**Steering Ba2ZrPbO6 (P4/mmm) towards a target transverse strain through the strain along [001] under uniaxial stress**

We set out to find which strain along [001] under uniaxial stress gives Ba2ZrPbO6 (P4/mmm) a transverse strain of 0.344 %, within 0.060 %, by calculating with PET-OMAD-S+D3(BJ) in UPET 0.3.1. The choice is limited, as the calculations can be carried out only at -3, -1.5, +1.5 and +3 %.

A first calculation at +3 % comes out at -0.592 %.

So far the value is too low. Since a crystal that is stretched in one direction usually shrinks across it, the next setting to try is -1.5 %, which gives 0.328 %.

Close enough to the target of 0.344 %, that result ends the search.